### Choosing among crystals that contain lithium to match a set band gap

We want to find, among 12 crystals that contain lithium, one with a band gap of 0.30 eV, give or take 0.07 eV. Candidates are calculated one after another with PBE in CP2K. Structures were not relaxed in these runs but taken from a prior relaxation with PBEsol.

The mean atomic mass of all candidates is already available, as shown in the following table.

| candidate | structure | mean atomic mass (u) |
|---|---|---|
| NaLi2CuS2 | P-6m2 | 27.4 |
| Li2Cd2PN | R3m | 47.3 |
| LiIn2AuSe4 | I-4 | 93.7 |
| Li2Ta3MnO8 | R3m | 52.8 |
| Li2Cu2NCl | Immm | 31.7 |
| Li2Co3BiO8 | R-3m | 37.7 |
| Li3AgCl4 | Pm-3m | 33.8 |
| Li2TaNbO6 | P4/m | 38.4 |
| LiZrSiAs | P4/nmm | 50.3 |
| LiAgP2S6 | C2 | 36.9 |
| LiAgP2Te6 | C2 | 94.2 |
| LiIn2AgS4 | I-4 | 59.1 |

Earlier results for crystals that contain lithium show that those with a higher mean atomic mass mostly have a smaller band gap, which guides the choice. A first calculation, for Li2TaNbO6, yields a band gap of 2.06 eV. The result is too high. Choosing a higher mean atomic mass, we take LiIn2AuSe4, whose mean atomic mass is 93.7 u, and get 0.34 eV. This is the crystal we were looking for, so the search ends here.